# Selecting crystals of space group R3 by their elastic constant C11

We sought the crystal among 15 crystals of space group R3 whose elastic constant C11 is 66 GPa, within 10 GPa. The elastic constant C11 was calculated for one candidate at a time with PBE in the unnamed plane-wave code.

The table below lists the mean nearest-neighbour distance of each candidate, taken from earlier calculations.

```
candidate       mean nearest-neighbour distance (Å)
Lu3ScAl2Ga2O12                                 1.98
Ge3Sn3As8                                      2.55
Hf2AlCuO6                                      1.99
ScAl2GaO6                                      1.93
Mg2TiSiO6                                      1.87
NaLi3Nb2Sb2O12                                 2.00
YGaIn2O6                                       2.08
AlGa3O6                                        1.93
Lu2AlGaO6                                      1.98
Mg2ZrSiO6                                      1.89
Mg2HfSiO6                                      1.90
Li2TaPO6                                       1.80
Ti2ZnGeO6                                      1.93
Ag3SI                                          2.66
Na3LiNb2Sb2O12                                 2.05
```

In earlier results for crystals of space group R3, crystals whose mean nearest-neighbour distance is larger mostly have a lower elastic constant C11. We rely on this trend when selecting candidates.

The first calculation, for ScAl2GaO6, gave 367 GPa.

Since the value was above the target, we chose a crystal with a larger mean nearest-neighbour distance. The choice was Ag3SI, at 2.66 Å, which gave 61 GPa.

It is therefore the crystal that was looked for. The search required two runs.